At what share of Cd replaced by Zn does the density of Cd2TeSe (P-4m2) come to 5.405 g/cm³, within a tolerance of 0.007 g/cm³? Calculations with PBE in VASP are used to find out. For this question the available runs cover 0, 25, 50, 75 and 100 % only.

The search begins at 100 %, where the result is 5.287 g/cm³. The opening run sat at the end of the available range and fell short of the target. Only one direction is left to try, so 75 % follows, with a result of 5.353 g/cm³. A straight line through the last two runs reaches the target at about 55 %. The nearest available setting is 50 %, which gives 5.393 g/cm³. That moved toward the target without reaching it. Going further, to 25 %, gives 5.428 g/cm³. This search does not end in a match. The results for the neighbouring settings 25 % and 50 % lie on either side of the target of 5.405 g/cm³, each outside the tolerance. The nearer is 50 % at 5.393 g/cm³. By linear interpolation, the target corresponds to about 41 %.